Screening crystals that contain aluminium by band gap

We look for a crystal with a band gap of 0.53 eV, give or take 0.10 eV, among 12 crystals that contain aluminium. Each candidate is calculated in turn with PBE in GPAW with local orbitals. We took the structures as relaxed with PBEsol and did not relax them again.

Below are the candidates together with their known mean atomic mass.

```
candidate,mean atomic mass (u)
LiAl4Cu3O8 (C2),27
AlGaIn2Se6 (R3),80
Al4GaP5 (I-4),33
Al2BAs3 (Imm2),48
AlGa2P3 (Imm2),43
GaAlN2 (P3m1),31
Al2GaAs3 (Imm2),58
GaAlSb2 (P2/m),85
AlGa3SbP3 (R3m),56
Al2O3 (R-3),20
AlBiO3 (R3m),57
ScAlIn2As4 (P3m1),75
```

In crystals that contain aluminium, as earlier results show, the band gap mostly decreases as the mean atomic mass becomes higher. This served as our guide in the search.

1. The first candidate is Al2GaAs3, and its band gap comes out as 1.45 eV.
2. Too high, so we move to a higher mean atomic mass. The candidate ScAlIn2As4 has 75 u and gives 0.60 eV.

This crystal therefore meets the requirement, which completes the search after two runs.